**Reaching a target maximum zone-centre phonon frequency without LO shift in Al3As2P (P3m1) by varying the pressure**

The task is to find the pressure that brings the maximum zone-centre phonon frequency without LO shift of Al3As2P (P3m1) to 443.9 cm⁻¹, within 1.0 cm⁻¹. Each run is a PBEsol calculation in VASP. Only the settings 0, 1, 2, 3 and 4 GPa are open to us.

At 0 GPa, the first run yields 425.9 cm⁻¹. The first run used an extreme setting. Its value is too low. Only settings on one side remain. The next run uses 1 GPa. It gives 432.2 cm⁻¹.

A straight line through the last two runs reaches the target at about 2.9 GPa. The nearest available setting is 3 GPa. It gives 444.2 cm⁻¹. This falls within the tolerance. No further runs are needed.